The maximum zone-centre phonon frequency without LO shift of crystals of three elements compared with a target value

Among 12 crystals of three elements, the question is which has a maximum zone-centre phonon frequency without LO shift of 681.89 cm⁻¹, within 20.00 cm⁻¹. To answer it, candidates are calculated in turn with PBEsol in VASP.

Each candidate's mean atomic mass is known from the start and appears in the following table.

```
candidate	mean atomic mass (u)
K2AgP (Cmcm)	54
BaTiO3 (R-3)	47
AlBiSb2 (P-4m2)	120
TaMoC2 (P-6m2)	75
Sc2AlN3 (C2/m)	26
TiCu2Pt (Heusler)	93
AlPN2 (R3m)	21
CdSnSe2 (R-3m)	97
K3Cu3As2 (R-3m)	57
HfTiS4 (I-4)	59
MgCdAg2 (Heusler)	88
AlIn4P5 (I-4m2)	64
```

Within crystals of three elements, the maximum zone-centre phonon frequency without LO shift has mostly been lower where the mean atomic mass is higher, according to earlier results. This rule, limited to crystals of three elements, steers the choice of candidates.

The first calculation, for TiCu2Pt, gives a maximum zone-centre phonon frequency without LO shift of 248.49 cm⁻¹. That is too low, so the next candidate has a lower mean atomic mass: BaTiO3, with 47 u. It gives 680.21 cm⁻¹. This is close enough to 681.89 cm⁻¹, so this crystal is the answer to the search.